### Progress report: biaxial strain in the (10-10) plane and the volume per atom of Ga2InCuO4 (P-6m2)

I am looking for the biaxial strain in the (10-10) plane at which the volume per atom of Ga2InCuO4 (P-6m2) comes to 12.579 Å³ (within 0.030 Å³), using PBE in CP2K 2026.2. I have set up calculations at -1.6, -0.8, 0, +0.8 and +1.6 % only. Settings between these values are not possible.

At 0 % I get 12.453 Å³. The value so far was too low. Since stretching a crystal usually gives it more volume, I moved to +1.6 %, on the side this points to, and obtained 12.731 Å³.

The linear estimate from the last two runs is about +0.73 %. At +0.8 %, the nearest setting I can use, the result is 12.591 Å³. This result lies within the tolerance, and I ended the search at this point.

The table below lists all the runs I have described so far, in the order I made them.

| strain (%) | volume per atom (Å³) |
|---|---|
| 0 | 12.453 |
| 1.6 | 12.731 |
| 0.8 | 12.591 |